**Determining the strain along [010] under uniaxial stress needed for a given band gap of YAl2N3 (Cmc2_1)**

This section shows how the strain along [010] under uniaxial stress needed for a band gap of 3.650 eV in YAl2N3 (Cmc2_1) can be found by calculation. We accept a deviation of 0.006 eV and use HSE06@PBE in GPAW 26.7.0. It should be mentioned that the crystal structures were taken from an earlier relaxation with PBEsol. In the present case, a calculation can be run at -2, -1, 0, +1 and +2 % only.

At +2 %, the calculated value is 3.675 eV. Since the first run sat at the edge of the available settings and its value was too high, the remaining settings all lie on one side. Of these, +1 % is tried next and gives 3.647 eV. This lies within the tolerance, and we stop the search at this point.